Target for this series: a minimum direct gap of 2.015 eV for Na2Se (antifluorite), within 0.009 eV, by adjusting the pressure. Calculations are done with PBEsol in ABINIT 10.8.3. Only the settings 0, 0.5, 1 and 2 GPa were available for the calculations.

A first calculation was made at 2 GPa. It gave 2.147 eV. Because the first run was made at the extreme setting and its result was too high, the search can proceed in one direction only. The run at 0.5 GPa followed and gave 2.013 eV. This result falls within the accepted tolerance around the target of 2.015 eV. No further setting was tested. Exactly 2.015 eV would correspond to approximately 0.522 GPa, by interpolation between the runs.